This entry determines, by calculations with Stillinger-Weber in LAMMPS 22 Jul 2025, the biaxial strain in the (001) plane that brings the density of CdZnS2 (Pm) to 4.559 g/cm³ within 0.006 g/cm³. Results can be obtained at -0.75, 0, +0.75 and +1.5 % and at no other setting.

Starting at +0.75 %, one obtains 4.473 g/cm³.

The value so far is too low. Since stretching a crystal usually lowers its density, the next setting is -0.75 %, which gives 4.560 g/cm³.

This falls within the tolerance of the target, so the search ends.

Exactly 4.559 g/cm³ would correspond, on interpolation between the runs, to about -0.733 %.